Work function across films that contain strontium: a screening study

This search covers 10 films that contain strontium, and the aim is a work function of 2.46 eV within 0.04 eV. Candidates are calculated one by one with PBEsol in GPAW.

Each candidate's mean nearest-neighbour distance, known from earlier calculations, appears in the following table.

| candidate | crystal structure | film | mean nearest-neighbour distance (Å) |
|---|---|---|---|
| Sr5Ga2Si8(001) | – | 8 Å, Ga at the surface | 2.663 |
| SrAlGa(11-20) | P-6m2 | 10.9 Å | 2.829 |
| SrSi2(11-20) | CdI2 type | 7.9 Å | 2.689 |
| SrBi3(111) | Cu3Au type | 8.6 Å | 3.444 |
| Ba3Sr(110) | Fm-3m | 10.3 Å | 4.128 |
| Sr2Mg(10-10) | – | 11 Å, Mg at the surface | 3.673 |
| SrPd2P2(100) | I4/mmm | 6.3 Å | 2.478 |
| SrAs(10-10) | P-62m | 21.4 Å | 2.826 |
| SrNi2Ge2(101) | I4/mmm | 3.8 Å | 2.391 |
| SrPtSi(001) | P2_13 | 9.7 Å | 2.569 |

Guiding the choice is a trend seen in earlier results for films that contain strontium, where a larger mean nearest-neighbour distance mostly goes with a smaller work function.

1. A first calculation, for Sr2Mg(10-10), yields a work function of 2.95 eV.
2. This is too high, so a crystal with a larger mean nearest-neighbour distance is next: Ba3Sr(110), with 4.128 Å. It gives 2.48 eV.

The target of 2.46 eV is met by Ba3Sr(110), at 2.48 eV, after two runs.